At what pressure does the density of MgAlGaO4 (R3m) come to 4.28 g/cm³, within a tolerance of 0.01 g/cm³? Calculations with PET-OMat-S in UPET 0.3.1 are used to find out. Calculations for this entry are available only at 0, 3, 6 and 9 GPa.

Starting at 0 GPa, the calculation gives 4.12 g/cm³.

So far the result is too low. It is known that pressure raises the density, so 6 GPa is the natural next step, and it gives 4.26 g/cm³.

The last step went the right way but not far enough, so the next run is at 9 GPa, further on, and gives 4.33 g/cm³.

Between the neighbouring settings 6 GPa and 9 GPa the result passes the target of 4.28 g/cm³, but neither of them lands within the tolerance. The best available is 6 GPa, which gives 4.26 g/cm³, and a straight line drawn between the two results meets the target at about 6.9 GPa.